Find the biaxial strain in the (001) plane for which the volume per atom of Al2AsP (P-4m2) equals 22.656 Å³, within 0.060 Å³. The calculations use PBE and run in VASP 6.6.1. Only the following settings can be computed: -2.4, -1.2, 0, +1.2 and +2.4 %.

The first setting is −1.2 %. The value there is 21.866 Å³. We have a value that is too low. It is known that stretching a crystal usually gives it more volume. This points to 0 % as the next setting. That run gives 22.149 Å³. A linear estimate from the last two runs gives about +2.1 %. The nearest available setting is +2.4 %. There we get 22.676 Å³. The target of 22.656 Å³ is reached within the tolerance. The search ends after three runs.